The aim is to find the share of Pt replaced by Pd at which the mean nearest-neighbour distance of Pt3Sn4 (C2/m) reaches 2.7430 Å, within 0.0005 Å. This is determined by calculations with MACE-MPA-0 in MACE 0.3.16. Runs can be carried out at 0, 16.7, 66.7 and 83.3 % only.

At 66.7 %, the starting point, the calculation returns 2.7521 Å.

Being above the target, this result calls for a second run to show the direction of change. At 0 %, the value is 2.7430 Å.

This result is within the tolerance, and the search ends after two runs.